Setting the volume per atom of HfPtS4 (P2/m) by strain along [100] under uniaxial stress

The goal is the strain along [100] under uniaxial stress at which HfPtS4 (P2/m) has a volume per atom of 19.99 Å³, to within 0.03 Å³. Each run uses PBE+D3(BJ) in VASP. The choice of setting is limited to -1.5, 0, +1.5 and +3 %.

At -1.5 %, the result is 19.52 Å³. Current value: too low. Because stretching a crystal usually gives it more volume, we move to +1.5 %. Result: 19.97 Å³. The target is 19.99 Å³, and this result lies within the tolerance. We stop here.